There are 9 crystals that contain tellurium. We need one with an effective hole mass of 0.124 mₑ within 0.005 mₑ. Each candidate is run separately with PBEsol+D3 in SIESTA.

Band gap for each candidate, known from earlier calculations:

```
candidate    structure  band gap (eV)
AlGaCu2Te4         I-4          0.814
GaAgTe2          I-42d          0.392
Mg5Te4Se           I-4          2.507
Cd4Te3S           Pmm2          0.618
Al3InHg2Te8         C2          0.917
GaAg2BTeSe3         P1          0.983
ZnCd4HgTe6          Pm          0.605
MgCd2Te3          P3m1          1.252
Cd5Te4Se           I-4          0.776
```

Earlier results on crystals that contain tellurium are used here. In that group, the effective hole mass is mostly larger where the band gap is larger.

Start: Cd4Te3S, with an effective hole mass of 0.166 mₑ.

Too high. Next is a crystal with a smaller band gap: GaAgTe2, at 0.392 eV. It gives 0.101 mₑ.

A linear estimate puts the target at about 0.472 eV in band gap. The nearest candidate left is ZnCd4HgTe6, with 0.605 eV. Result: 0.126 mₑ.

That matches the target of 0.124 mₑ. This is the crystal sought.